Out of 9 crystals that contain neodymium, the goal is one with a volume per atom of 15.826 Å³, within 0.700 Å³. Candidates are calculated one after another with PBE in the unnamed code. Here are the candidates with their mean atomic mass, which is known beforehand.

\begin{tabular}{lrr}
\hline
candidate & structure & mean atomic mass (u) \\
\hline
NdSbTe & P4/nmm & 131.2 \\
NdAl4AuGe2 & R-3m & 74.3 \\
NdGdV2O6 & P4/mmm & 49.9 \\
NdHS & P4/nmm & 59.1 \\
NdB6 & Pm-3m & 29.9 \\
NdS & rock salt & 88.2 \\
NdTe & rock salt & 135.9 \\
Nd2ZnO4 & I4/mmm & 59.7 \\
Nd2PdO4 & I4/mmm & 65.6 \\
\hline
\end{tabular}

Earlier results for crystals that contain neodymium show that those with a higher mean atomic mass mostly have a larger volume per atom. That is a useful guide when choosing the next candidate.

The first candidate is NdSbTe, and its volume per atom comes out at 30.055 Å³. Too high. A lower mean atomic mass should help, so Nd2PdO4 is next, with a mean atomic mass of 65.6 u, and it gives 14.387 Å³. Fitting a straight line to the last two results gives a mean atomic mass of about 71.6 u. The remaining candidate closest to that is NdAl4AuGe2 (74.3 u), and it comes out at 20.836 Å³. Result after three runs: no crystal found. What we computed and the rule behind the search both point to a mean atomic mass between 65.6 u and 74.3 u for the crystal we are after. Every untried candidate falls outside that range. The closest was Nd2PdO4, at 14.387 Å³.